Which of 11 crystals that contain niobium has a density of 6.485 g/cm³, within 0.200 g/cm³? The density is calculated with PBE in VASP 6.6.1, one candidate at a time.

To guide the search, we use the mean atomic mass of each candidate, which is already available:

| candidate | structure | mean atomic mass (u) |
|---|---|---|
| HfNbGe2O6 | P4/mmm | 51 |
| Ta3Nb3As2P4 | Cm | 91 |
| Nb3VSiC3 | P3m1 | 49 |
| SrLi2TaNbO7 | I4mm | 41 |
| Ta3Nb3HgSn | R3 | 143 |
| Hf2TiNbO8 | P-42m | 52 |
| ZrTi2NbN4 | P4mm | 42 |
| NbVCN | Pmm2 | 42 |
| TiNb3Ru8 | P-4m2 | 95 |
| NbCrC2 | R-3m | 42 |
| TiNbSiC | P4/mmm | 45 |

Earlier calculations on crystals that contain niobium show that the density mostly increases with the mean atomic mass. This rule, which we apply only to crystals that contain niobium, guides the choice.

Our first choice is Ta3Nb3As2P4, which gives 9.190 g/cm³.

Since the value is too high, we look for a lower mean atomic mass. HfNbGe2O6, at 51 u, gives 6.379 g/cm³.

HfNbGe2O6 meets the target with 6.379 g/cm³, after two runs.